The question is which biaxial strain in the (001) plane gives AgMo (P4/mmm) a volume per atom of 15.887 Å³, with a tolerance of 0.030 Å³. PBEsol calculations in GPAW settle it. The available settings are -1.2, 0, +1.2 and +2.4 %. No other setting can be run.

A first run at 0 % yields 15.692 Å³.
It is known that stretching a crystal usually gives it more volume. Because the current value is too low, the next run used +1.2 % and obtained 15.870 Å³.
Since the result is within the tolerance, the search ends.